The aim is to find the share of Nb replaced by Sb that brings the lattice parameter a of Nb2CN (P-6m2) to 2.996 Å, with a tolerance of 0.004 Å. Runs were done with PBEsol in Quantum ESPRESSO 7.5. Runs can only be performed at the following settings: 0, 5.56, 12.5 and 25 %.

The initial run was done at 0 % and yields 2.980 Å.

12.5 % was taken next, giving 3.010 Å. This follows because the first run, made at an extreme setting, was too low, so only settings on one side were left.

A linear estimate from the last two runs puts the target at about 6.7 %. The closest setting available, 5.56 %, was used and gives 2.994 Å.

The result is close enough to the target of 2.996 Å, and three runs were needed in total.